The search covers 8 single layers that contain tellurium, with a target band gap of 0.74 eV and a tolerance of 0.04 eV. Calculations are made with PBE+rVV10L in VASP 6.6.1, one candidate at a time.

From previous calculations, the mean nearest-neighbour distance is available for each candidate. These values are given below.

| candidate | mean nearest-neighbour distance (Å) |
|---|---|
| InSbTe2Se | 2.945 |
| BiSbTe3 | 3.069 |
| BiSbTe2Se | 3.027 |
| WTe2 | 2.732 |
| ReTeS | 2.516 |
| Ta2SiTe2 | 2.651 |
| SnBiSbTe4 | 3.087 |
| Bi2Te3 | 3.111 |

In choosing among the candidates, use is made of the observation that, for single layers that contain tellurium, a larger mean nearest-neighbour distance mostly goes with a larger band gap.

The search starts with InSbTe2Se, for which 0.53 eV is obtained.

The result is too low. BiSbTe3, whose mean nearest-neighbour distance is larger at 3.069 Å, follows and gives 0.76 eV.

With 0.76 eV, BiSbTe3 meets the target of 0.74 eV. In all, two runs were made.